We determine the biaxial strain in the (0001) plane for which the minimum direct gap of Ga6AsP5 (P3m1) equals 0.933 eV within 0.020 eV, and we do so by running PBE calculations in Quantum ESPRESSO 7.5. Only the settings -1, 0, +1 and +2 % are open to us for calculations.

We start at -1 % and obtain 1.073 eV. I start at one end of the range, and the result is too high. This leaves settings on one side only. With +1 %, the value becomes 0.800 eV.

From a linear estimate based on the last two runs, we expect the target near 0.0 %. We run at 0 %, the closest available setting, and obtain 0.936 eV. The search stops here, with three runs in total, because this value matches 0.933 eV closely enough.